Which biaxial strain in the (001) plane gives SiGeO4 (Cmmm) a minimum optical phonon frequency of 165.2 cm⁻¹, within 0.9 cm⁻¹? To find out, we ran PBEsol calculations in GPAW 26.7.0 at several settings. The calculations are restricted to the following settings: -2, -1, 0, +1 and +2 %.

Starting at 0 %, we obtain 174.7 cm⁻¹. The first value is too high. A run at −1 % is needed to establish the direction, and it gives 169.8 cm⁻¹. A straight line through the last two runs reaches the target at about −1.9 %. The nearest available setting is −2 %, which gives 164.9 cm⁻¹. This is within the tolerance of the target, so the search ends here.

All runs discussed so far are summarized in the following table, listed in the sequence in which they were carried out.

```
strain (%),min. optical phonon at Γ (cm⁻¹)
0,174.7
-1,169.8
-2,164.9
```